The task was to find the biaxial strain in the (110) plane that brought the minimum direct gap of Li2O (antifluorite) to 5.47 eV, within 0.02 eV. Calculations were done with LDA in SIESTA. The search was limited to the settings for which runs were possible, namely 0, +0.8, +1.6 and +2.4 %.

We started at +1.6 %, which gave 5.34 eV.

The value was below the target, and the direction was not yet known, so we tried +2.4 % next. This gave 5.22 eV.

A straight line through the last two runs reached the target at about +0.73 %. The nearest available setting was +0.8 %, which gave 5.46 eV.

This met the target of 5.47 eV within the tolerance after three runs in total.